The aim was to find the biaxial strain in the (001) plane for which the mean nearest-neighbour distance of SrPtGe3 (I4mm) equals 2.679 Å to within 0.002 Å. To this end, rev-vdW-DF2 calculations were run with CP2K 2026.2. Only the settings -4.5, -3, -1.5 and 0 % can be used for the runs.

At 0 %, a value of 2.695 Å was obtained in the first run. A value that is too high has been obtained up to this point. Since stretching a crystal usually moves its atoms apart, the setting -1.5 % is selected next, and the result is 2.680 Å. The tolerance is met, and the search is concluded with two runs in total.